Search for the biaxial strain in the (001) plane that brings the mean nearest-neighbour distance of Ga3Sb2As (I-4m2) to 2.557 Å, within 0.002 Å. The values are calculated with LDA in VASP 6.6.1. The calculations can be done at 0, +1.5, +3 and +4.5 % and at no other setting.

Start at 0 %. Result: 2.542 Å. Because stretching a crystal usually moves its atoms apart and the current value is too low, the next setting to try is +1.5 %. This yields 2.557 Å. That meets the tolerance, and the search stops after two runs.